For Fe2NiPt (Pmm2), the density should come to 13.114 g/cm³, within 0.010 g/cm³, and the task is to find the biaxial strain in the (010) plane that does this. Calculations are made with EAM in LAMMPS. The setup allows runs at -1.5, -1, -0.5 and 0 %, with no settings in between or beyond these.

First run: at -1.5 %, the value is 13.187 g/cm³. The value so far is too high. Since stretching a crystal usually lowers its density, the next run moves to -1 %, which gives 13.108 g/cm³. The target of 13.114 g/cm³ is now met within the tolerance, so the search ends after two runs. To reach exactly 13.114 g/cm³, the interpolation between runs suggests about -1.038 %.